At which strain along [001] under uniaxial stress does the mean nearest-neighbour distance of YSc4N5 (I4/mmm) reach 2.2136 Å, within 0.0010 Å? Calculations with PBEsol in VASP 6.6.1 answer this. We can compute the crystal only at -1, -0.5, 0, +0.5 and +1 %.

We start at −0.5 % and obtain 2.2058 Å.

So far the result is too low, and physics points the way: stretching a crystal usually moves its atoms apart. The search therefore tries 0 % and obtains 2.2130 Å.

The value falls inside the tolerance around the target, which ends the search after two runs.